# Selecting a crystal from crystals of two elements by its band gap

Among 9 crystals of two elements, the workflow searches for one with a band gap of 4.4 eV within 0.2 eV. The band gap is obtained from PBE0@PBE calculations in GPAW, one candidate at a time. The crystal structures used here were relaxed beforehand with r2SCAN. The candidates are listed below together with their mean atomic mass, which does not need to be calculated.

| candidate | mean atomic mass (u) |
|---|---|
| ZnSe (P3m1) | 72 |
| BaO2 (Pnma) | 56 |
| MgSe (rock salt) | 52 |
| KCl (rock salt) | 37 |
| RuAs2 (Pnnm) | 84 |
| Ta2O5 (C2/c) | 63 |
| GeTe (R3m) | 100 |
| MgTe (rock salt) | 76 |
| Ga2O3 (Cmcm) | 37 |

Earlier results for crystals of two elements show that those with a higher mean atomic mass mostly have a smaller band gap. The next candidate is chosen with this in mind.

The search begins with Ta2O5, which gives 5.7 eV. Because the value is too high, the search turns to MgTe, which has a higher mean atomic mass (76 u). The calculation gives 1.7 eV. From the last two points, a straight line predicts a mean atomic mass of roughly 67 u. The nearest remaining crystal is ZnSe, with 72 u. It yields 3.0 eV. With the results at hand and the rule that steered the search, a suitable crystal would have a mean atomic mass somewhere between 63 u and 72 u. Among the candidates not yet tried, none lies in that range, and the search is closed after three runs. For reference, the closest value found was 5.7 eV, obtained for Ta2O5.